## Pressure as a handle on the mean nearest-neighbour distance of KClO4 (F-43m)

The question here is which pressure brings the mean nearest-neighbour distance of KClO4 (F-43m) to 1.715 Å, with a tolerance of 0.002 Å. The runs were done with PBE in VASP 6.6.1. Keep in mind that runs can be done only at 0, 1.5, 3 and 4.5 GPa.

The first run, at 0 GPa, gives 1.755 Å. Our value is too high. It is known that pressure usually brings the atoms closer together. Following that, we try 1.5 GPa and obtain 1.737 Å. A linear estimate from the last two runs puts the target near 3.3 GPa. We run at 3 GPa, the closest setting available, and get 1.724 Å. From the last two runs, a linear estimate places the target at about 4.0 GPa. At 4.5 GPa, the nearest available setting, we obtain 1.715 Å. This result is close enough to 1.715 Å, so we stop here.